Screening crystals of three elements for a chosen minimum direct gap

Our task is to find, among 13 crystals of three elements, a crystal whose minimum direct gap equals 1.7 eV within 0.2 eV. Calculations with PBE in GPAW are carried out for one candidate at a time.

The table below lists the volume per atom of the candidates, as obtained in earlier calculations.

```
candidate	structure	volume per atom (Å³)
TaVO5	Cm	13.37
MgCd3Se4	Amm2	28.87
Al2InAs3	I-4m2	25.38
NaBeAs	P6_3/mmc	19.16
SrSnN2	P4/nmm	17.03
ZrSn3S8	R-3m	24.35
TaSbS5	Pm	36.53
CsNaF2	R-3m	20.11
KH3F4	R-3c	12.96
CsRbAu2	P4/mmm	39.42
YAgS2	R-3m	21.56
Zn4TeSe3	P-43m	24.93
BaReH9	P6_3/mmc	10.39
```

The choice is guided by a tendency seen in earlier results for crystals of three elements: a larger volume per atom mostly goes with a smaller minimum direct gap.

The first candidate is BaReH9. Its minimum direct gap comes out as 3.8 eV. The result exceeds the target. We therefore turn to NaBeAs, whose volume per atom is larger at 19.16 Å³, and obtain 1.4 eV. The last two results suggest, on a straight line, a volume per atom of about 18.06 Å³. We therefore calculate SrSnN2, whose volume per atom of 17.03 Å³ is the closest remaining, and obtain 0.8 eV. Contrary to the guide, the value for SrSnN2 departs from the target. The volume per atom does not account for everything, and the search is continued. Since the value is too low, the next candidate should have a smaller volume per atom. We choose TaVO5 (13.37 Å³), which gives 1.8 eV. The value is within the tolerance of the target, and this crystal is the one sought.